Target: a density of 7.666 g/cm³, within 0.200 g/cm³. Candidates: 13 crystals that contain niobium. Method: PET-OMat-S in UPET, one crystal per run.

For each candidate the mean atomic mass is known in advance. The values are as follows.

```
candidate,mean atomic mass (u)
TiNbSiGe (Cm),60
NbPd3 (I4/mmm),103
NbCo4W (F-43m),85
NbAl2Co8W (P3m1),67
HfNbRuN3 (P3m1),69
Ti2NbPt (Heusler),96
NbAg2BiO6 (R-3),61
Zr2NbO6 (P-3m1),41
Nb2Co7 (C2/m),66
Zr2Nb3N5 (P-6m2),53
Nb2AlAsS4 (P-3m1),52
Hf3NbSi8 (C222),71
Nb2PN (P6_3/mmc),58
```

Among crystals that contain niobium, a higher mean atomic mass has mostly gone with a higher density in earlier results, and this guides which candidate to try next.

First up is NbCo4W, with a calculated density of 11.505 g/cm³. Since the value is too high, the next choice is Zr2Nb3N5, whose mean atomic mass of 53 u is lower. It yields 7.616 g/cm³. This is close enough to the target, and the search among the candidates ends here after two runs.